Searching crystals of space group Pmn2_1 for a crystal with a wanted density

This search covers 11 crystals of space group Pmn2_1 and targets a density of 13.534 g/cm³ within 0.200 g/cm³. The density is calculated for each candidate in turn, with PET-MAD-S 1.6 in UPET 0.3.1. The candidates and their known mean atomic mass are as follows.

```
candidate,mean atomic mass (u)
Sr4PdPb,110.7
InHO2,37.0
GaPt2Sb,145.4
TiPtGe2,97.1
AlHO2,15.0
RuTeSe,102.5
Mg2GaAgS4,44.3
Ga2SbAs,84.0
AlCuS2,38.7
FeAsCl,55.4
CrCS,32.0
```

Since earlier results for crystals of space group Pmn2_1 mostly pair a higher mean atomic mass with a higher density, we choose candidates accordingly.

The first candidate is FeAsCl, with a density of 5.587 g/cm³. Since the value falls short, we try GaPt2Sb, whose mean atomic mass is higher at 145.4 u. It gives 13.449 g/cm³. This crystal fits the search, and no further candidates need to be checked.